### Screening crystals of space group P3m1 that contain platinum by volume per atom

This search covers 13 crystals of space group P3m1 that contain platinum. The target is a volume per atom of 11.441 Å³, within 0.400 Å³. We run PBEsol in VASP for one candidate at a time.

Below is the mean atomic mass of each candidate. These values are already known.

```
candidate     mean atomic mass (u)
Al6NiPt3                     80.58
NiPdPt                      120.06
Ni2Pt2SiGe                  101.38
Co5Ni4Pt                     72.45
PdPtPbSb                    157.62
Mn3Au2PtSb3                 124.35
Al3CuPt4                    115.60
AgPt2Ru                     149.78
Co5Pt3SiGe3                  93.82
Ni4Pt3SiGe3                  96.91
FeNi4Pt                      80.95
Co3PdPt2                    112.23
Pd3Pt2Si3Ge2                 93.89
```

This rule holds for crystals of space group P3m1 that contain platinum in earlier results: if the mean atomic mass is higher, the volume per atom is mostly larger too. It guides the search.

Candidate 1 is PdPtPbSb. We get a volume per atom of 20.961 Å³.

This is too high. So we pick a crystal with a lower mean atomic mass: Al6NiPt3, with 80.58 u. It gives 15.318 Å³.

The result is too high, so we go to a lower mean atomic mass. The next candidate is Co5Ni4Pt (mean atomic mass 72.45 u). We get 11.057 Å³.

This is the crystal we were looking for.